For NaLiTa2S6 (R32), we look for the pressure that gives a density of 5.836 g/cm³ within 0.050 g/cm³. Each run is a calculation with PET-OMAD-S+D3(BJ) in UPET. The setup permits calculations at 0, 5, 10, 15 and 20 GPa, and no other values can be chosen.

We begin at 0 GPa and obtain 5.060 g/cm³. It is known that pressure raises the density. With the present value too low, the search therefore continues with 5 GPa, and the result is 5.350 g/cm³. From the last two runs, a linear estimate gives about 13.4 GPa. The next run is made at 15 GPa, the setting closest to it, with the result 5.830 g/cm³. With this value the target of 5.836 g/cm³ is met within the tolerance, and the search is finished.

The runs described in this section are listed below in chronological order.

```
pressure (GPa)  density (g/cm³)
0                         5.060
5                         5.350
15                        5.830
```